### Searching crystals that contain copper for a chosen density

The question is which of 13 crystals that contain copper has a density of 4.5 g/cm³, within 0.2 g/cm³. We calculate the density with LDA in SIESTA, one candidate at a time. We start with the mean atomic mass, which is known for all of them.

| candidate | structure | mean atomic mass (u) |
|---|---|---|
| Cu2AuI3 | P3m1 | 117.46 |
| TiCu4S4 | I-42m | 47.81 |
| Cu4Mo | I4/m | 70.03 |
| CuPbTe2 | P4/mmm | 131.49 |
| CuSe | P4_2/mmc | 71.26 |
| Ni3CuSn2 | P6/mmm | 79.51 |
| TiCu | P4/nmm | 55.71 |
| SrCuO2 | P4/mmm | 45.79 |
| Al4CuRu | C2/m | 45.42 |
| Al4CuPt | P4/mmm | 61.09 |
| NiCuSn | P3m1 | 80.32 |
| Ca2CuO3 | Immm | 31.95 |
| NiCu2O4 | I4_1/a | 35.68 |

Earlier results for crystals that contain copper show that those with a higher mean atomic mass mostly have a higher density. That gives us a way to choose the next candidate.

So we try Al4CuRu first, and the density is 5.6 g/cm³. Since that's too high, we look for a lower mean atomic mass. For Ca2CuO3 the mean atomic mass is 31.95 u, and the result is 4.5 g/cm³. Since the result is within the tolerance of the target value, this is the crystal we wanted.